## Selecting from crystals that contain silicon by estimated Vickers hardness

One at a time, 11 crystals that contain silicon are calculated with PET-OMAD-S in UPET until one has an estimated Vickers hardness of 5.4 GPa, within 0.4 GPa.

Earlier calculations give the mean nearest-neighbour distance of each candidate:

```
candidate   structure  mean nearest-neighbour distance (Å)
SiGe3Sn2         P3m1                                 2.54
Si2Ge3Sn       Cmc2_1                                 2.43
Si2Ge3SnN8         Pm                                 1.80
Si5Sn3          P-4m2                                 2.51
SiGe4Sn         I-4m2                                 2.47
Si3Ge            P2/m                                 2.36
Si3Ge3Sn2          Pm                                 2.45
Si5SnN8           I-4                                 1.76
Si9Sn            Imm2                                 2.37
Si11Ge             C2                                 2.35
Si3GeC2          C222                                 2.00
```

The choice is guided by earlier results for crystals that contain silicon: where the mean nearest-neighbour distance is larger, values of estimated Vickers hardness are mostly lower. The first result, for Si9Sn, is 6.5 GPa. This is more than the target, which points toward a larger mean nearest-neighbour distance. Si3Ge3Sn2, with 2.45 Å, gives 4.8 GPa. Linear estimate from the last two results: a mean nearest-neighbour distance of about 2.42 Å. Next is Si2Ge3Sn, nearest at 2.43 Å, giving 5.6 GPa. Being close enough to 5.4 GPa, this crystal ends the search.